## AlGa5N6 (P31m): search over share of Ga replaced by In for a target formation energy

Goal: a formation energy of −0.24 eV/atom for AlGa5N6 (P31m), within 0.03 eV/atom, by tuning the share of Ga replaced by In. Calculations: PBEsol in VASP 6.6.1. Runs are possible at 0, 20, 60, 80 and 100 % and at no other setting.

Starting at 0 %, I get −0.77 eV/atom. My starting point was already at the end of the range, and the result there was too low. That leaves only one direction to go, so the next run was 20 %, which gave −0.66 eV/atom. The last two runs, joined by a straight line, point to about 96 %. The closest I can take is 100 %, which gives −0.26 eV/atom. This is within tolerance, so the search ends after three runs.